We sought to identify which of 13 crystals of space group Imm2 has a formation energy of -0.519 eV/atom, to within 0.070 eV/atom, by calculating the formation energy of one candidate at a time with PBEsol in Quantum ESPRESSO.

The table below gives the mean nearest-neighbour distance of every candidate as known from previous calculations.

| candidate | mean nearest-neighbour distance (Å) |
|---|---|
| Ga2InSbP2 | 2.435 |
| HfNbMoN3 | 2.146 |
| In3AsP2 | 2.557 |
| NaTi2O4 | 1.943 |
| AlIn2Sb2As | 2.662 |
| CsInP2S6 | 2.285 |
| Al2NiCu | 2.479 |
| Zn2BeSe2S | 2.290 |
| ZrHfTiN3 | 2.188 |
| BaSrPb2O6 | 2.247 |
| In3As2P | 2.577 |
| TiMo3CN | 2.035 |
| Ga2InSb3 | 2.671 |

Earlier data for crystals of space group Imm2 suggest that the mean nearest-neighbour distance and the formation energy vary together: where the mean nearest-neighbour distance is larger, the formation energy is mostly higher as well. The choice of candidates followed this pattern.

1. The first candidate, In3As2P, gave a formation energy of -0.199 eV/atom.
2. To lower the value, a candidate with a smaller mean nearest-neighbour distance was selected. Al2NiCu, with 2.479 Å, gave -0.307 eV/atom.
3. Joining the last two results by a straight line gives a mean nearest-neighbour distance of approximately 2.287 Å for the target. The candidate nearest to this, CsInP2S6 (2.285 Å), returned -0.499 eV/atom.

As the value lies within the tolerance, this is the crystal sought, found after three runs.